The question is which of 12 crystals that contain tungsten has a maximum zone-centre phonon frequency without LO shift of 355 cm⁻¹, within 20 cm⁻¹. The maximum zone-centre phonon frequency without LO shift is calculated with PBEsol in Quantum ESPRESSO, one candidate at a time.

The following table gives each candidate with its mean atomic mass, known beforehand.

\begin{tabular}{lrr}
\hline
candidate & structure & mean atomic mass (u) \\
\hline
Ba2MgWO6 & Fm-3m & 57.9 \\
TaW5Mo2 & I4/mmm & 161.5 \\
WSi2 & I4/mmm & 80.0 \\
PtW & Pmma & 189.5 \\
TiAl6W & Cmmm & 49.2 \\
WSi3C4 & P3m1 & 39.5 \\
NbWMo2 & Cmmm & 117.2 \\
CaWO3 & cubic perovskite & 54.4 \\
Al2W3Mo3 & R32 & 111.7 \\
WMo & Cmmm & 139.9 \\
TiWC & P3m1 & 81.2 \\
VW2N3 & R32 & 76.8 \\
\hline
\end{tabular}

For crystals that contain tungsten, earlier results link the mean atomic mass to the maximum zone-centre phonon frequency without LO shift. A higher mean atomic mass mostly means a lower maximum zone-centre phonon frequency without LO shift. Candidates are chosen accordingly.

Run 1: TiWC. Result: 692 cm⁻¹. The value lies above the target. So the next candidate should have a higher mean atomic mass. TaW5Mo2 is chosen, at 161.5 u. Its result is 262 cm⁻¹. By a straight line through the last two points, the target needs a mean atomic mass of about 144.1 u. Of the remaining crystals, WMo is closest with 139.9 u. It yields 254 cm⁻¹. Against expectation, WMo moved the result away from the target. The mean atomic mass does not explain everything. Since the value is too low, NbWMo2 follows. Its mean atomic mass of 117.2 u is lower. The calculation gives 252 cm⁻¹. NbWMo2 did not bring the result closer. The mean atomic mass is only a rough guide. Since the value is too low, Al2W3Mo3 follows. Its mean atomic mass of 111.7 u is lower. The calculation gives 355 cm⁻¹. This crystal matches the target of 355 cm⁻¹. The search is complete after five runs.